Finding the strain along [100] under uniaxial stress that gives Ba2Al4AsP3 (P2_1) a chosen effective hole mass

We want the strain along [100] under uniaxial stress that brings the effective hole mass of Ba2Al4AsP3 (P2_1) to 0.728 mₑ, to within 0.006 mₑ. Calculations with PBE+D4 in the unnamed plane-wave code are used to find it. Calculations are available only at the following settings: -1.5, -1, -0.5 and 0 %.

Our first setting is -1 %. The result is 0.644 mₑ. That falls short of the target. To learn which way to move, we run a second calculation at -0.5 % and obtain 0.642 mₑ. The last step went the wrong way, so the next run is at -1.5 %, on the other side. It gives 0.727 mₑ. That is close enough to 0.728 mₑ to fall within the tolerance, and the search stops after three runs.